### Searching crystals that contain oxygen for a chosen quasiparticle mass enhancement

Which of 13 crystals that contain oxygen has a quasiparticle mass enhancement of 1.210, within 0.050? We calculate the quasiparticle mass enhancement for one candidate at a time, with PBEsol+DMFT in w2dynamics. Before these calculations, all structures had been relaxed with r2SCAN. The calculations assume a paramagnet at 600 K.

The table shows the maximum lasting d-shell moment for each candidate. These values come from earlier calculations.

```
candidate	structure	max. lasting moment of a d shell (μB)
VIrO4	Cmmm	1.7
Ca3HfMoO7	I4mm	1.0
LuCuO3	cubic perovskite	0.1
BaSrZrNbO6	F-43m	0.3
Sr2RuO4	I4/mmm	0.8
Sr2ZrNbO6	I4/m	0.3
Ba2CuO3	Immm	0.0
Ca2LiRuO6	I4/m	0.5
AlNi2Cu3O6	C2/m	1.7
NiBiO3	Imma	0.6
LaCuO3	R-3c	0.1
SrLaNb2O6	I-42m	0.3
TiRuO4	P2_1/c	1.2
```

For crystals that contain oxygen, earlier results link maximum lasting d-shell moment and quasiparticle mass enhancement. Where the maximum lasting d-shell moment is larger, the quasiparticle mass enhancement is mostly larger too. This helps us pick candidates.

The search begins with Sr2RuO4, which gives 1.941.

Too high. We need a smaller maximum lasting d-shell moment, so we take Ba2CuO3 (0.0 μB). It gives 1.181.

The result is close enough to 1.210, and the search stops here.